Which of 11 crystals that contain zinc has a band gap of 1.9 eV, within 0.1 eV? We calculate the band gap for one candidate at a time with r2SCAN+D4 in the unnamed code. For each candidate, the volume per atom is known from earlier calculations. The table shows these values.

| candidate | volume per atom (Å³) |
|---|---|
| ZnS (zinc blende) | 19.36 |
| Mg3ZnO4 (P4/mmm) | 9.34 |
| SrZn2O3 (Immm) | 12.20 |
| Zn2AlAgS3O (Cm) | 17.81 |
| Mg3Zn2CdSe6 (P3m1) | 25.25 |
| ZnGaCuS3 (Cm) | 18.72 |
| ZnCd5Te4Se2 (P3m1) | 31.54 |
| SrZnCdAs2 (P3m1) | 23.97 |
| Zn3CdS4 (P-43m) | 20.69 |
| Zn3CdS4 (P3m1) | 20.70 |
| MgZnO2 (P-3m1) | 9.43 |

For crystals that contain zinc, earlier results link the two properties. Those with a larger volume per atom mostly have a smaller band gap. The next candidate is chosen on this basis. First candidate: SrZnCdAs2. Result: 0.5 eV. Too low. We pick a candidate with a smaller volume per atom, SrZn2O3 (12.20 Å³). The result is 1.9 eV. This crystal is the match. The search took two runs.